The question addressed here is at which pressure the volume per atom of LaAl2BiO6 (P4_2/mcm) reaches 10.37 Å³, within 0.04 Å³, and it is answered by PET-OMAD-S calculations in UPET. Calculations are available only at 0, 4, 8, 12 and 16 GPa, so the answer can be given only in terms of these settings.

The first run, at 0 GPa, gives 10.82 Å³. The present value is too high. Given that pressure lowers the volume per atom, the appropriate step is towards 4 GPa, and the run at that setting returned 10.59 Å³. The last two runs, joined by a straight line, suggest that the target lies at about 7.8 GPa. The next run therefore uses 8 GPa, the nearest setting available, and gives 10.39 Å³. This lies within the tolerance of the target, and the search therefore ends here.